**The biaxial strain in the (0001) plane at which BaAlGe (P-6m2) reaches a given minimum optical phonon frequency**

At what biaxial strain in the (0001) plane does the minimum optical phonon frequency of BaAlGe (P-6m2) come to 50.4 cm⁻¹, within 0.5 cm⁻¹? This is answered by calculations with PBE, carried out in GPAW. The data set contains runs for 0, +0.75, +1.5 and +2.25 %, and for no other settings.

Starting at 0 %, the calculation gives 46.1 cm⁻¹. The first run used a setting at one end of the available range, and its value came out too low. Only settings on one side of it remain, so the next run uses +0.75 %. It gives 49.2 cm⁻¹. The direction was right, but the step was too short. The next run, at +1.5 %, gives 51.9 cm⁻¹. No available setting gives a result close enough to 50.4 cm⁻¹. The target lies between the results of two neighbouring settings, +0.75 % and +1.5 %, and neither is within the tolerance. +0.75 % comes closest, with 49.2 cm⁻¹. On a straight line between the two results, the target falls at about +1.08 %.